It is to be determined which of 10 crystals of two elements reaches a maximum zone-centre phonon frequency without LO shift of 582.86 cm⁻¹, with a tolerance of 20.00 cm⁻¹. The calculations are run one candidate at a time in VASP 6.6.1, with HSE06. For reference, volume per atom is listed below for all candidates, taken from calculations made earlier.

| candidate | volume per atom (Å³) |
|---|---|
| CdTe (zinc blende) | 35.3 |
| WO3 (ReO3 type) | 13.6 |
| ZnSe (zinc blende) | 23.1 |
| GaN (wurtzite) | 11.4 |
| Cu2S (Pn-3m) | 20.4 |
| Cu2Se (Pn-3m) | 24.1 |
| MgO2 (Pa-3) | 9.4 |
| YN (rock salt) | 14.5 |
| SiGe (zinc blende) | 21.3 |
| MgSe (rock salt) | 20.3 |

The candidates were chosen with the help of a trend seen in earlier results for crystals of two elements: where the volume per atom is larger, the maximum zone-centre phonon frequency without LO shift is mostly lower.

1. A first calculation for MgSe yields 182.55 cm⁻¹.
2. With the result below the target, MgO2 is calculated next, as its volume per atom of 9.4 Å³ is smaller. This yields 987.73 cm⁻¹.
3. The linear estimate from the last two results is a volume per atom of about 14.9 Å³. The remaining candidate nearest to that is YN, at 14.5 Å³, and it gave 213.80 cm⁻¹.
4. Following a straight line through the last two results, a volume per atom of about 12.1 Å³ should fit. GaN, with 11.4 Å³, is the nearest remaining and gives 704.85 cm⁻¹.
5. Fitting a straight line to the last two results gives a volume per atom of about 12.2 Å³. So WO3 is next, at 13.6 Å³. Its result is 584.93 cm⁻¹.

This crystal matches the target of 582.86 cm⁻¹ within the tolerance and is taken as the result of the search.